Here 11 films with (110) faces are searched for an electron affinity of 4.41 eV, within 0.10 eV, with one candidate at a time calculated by HSE06@PBE in GPAW. The crystal structures had been relaxed with r2SCAN before these calculations.

Earlier calculations provide the band gap for every candidate, as collected in the following table.

| candidate | crystal structure | film | band gap (eV) |
|---|---|---|---|
| BeSiAs2(110) | I-42d | 7.5 Å | 1.161 |
| CdSe(110) | zinc blende | 4.3 Å | 2.668 |
| AgInTe2(110) | I-42d | 4.5 Å | 2.370 |
| BaWO4(110) | I4_1/amd | 8.5 Å | 6.087 |
| SrC2(110) | I4/mmm | 8.7 Å | 3.041 |
| AlSb(110) | zinc blende | 6.6 Å | 0.642 |
| SiC(110) | zinc blende | 4.6 Å, H-capped | 3.718 |
| ZnO(110) | zinc blende | 6.4 Å | 2.999 |
| Rb2ICl(110) | P4/mmm | 8.8 Å | 4.446 |
| Rb2SiF6(110) | Fm-3m | 8.9 Å | 8.633 |
| ZnTe(110) | zinc blende | 4.4 Å | 3.160 |

The choice is guided by earlier results for films with (110) faces: in these, a larger band gap mostly comes with a smaller electron affinity.

First comes SiC(110), with an electron affinity of 2.14 eV.

Next, because the value is too low, comes AlSb(110), whose band gap of 0.642 eV is smaller. Its result is 4.61 eV.

On a straight line through the two latest results, the target lies near a band gap of 0.891 eV. Among the remaining candidates, BeSiAs2(110) (1.161 eV) is closest and yields 4.42 eV.

Since this is within the tolerance of the target value, this crystal is the one that was looked for, found after three runs.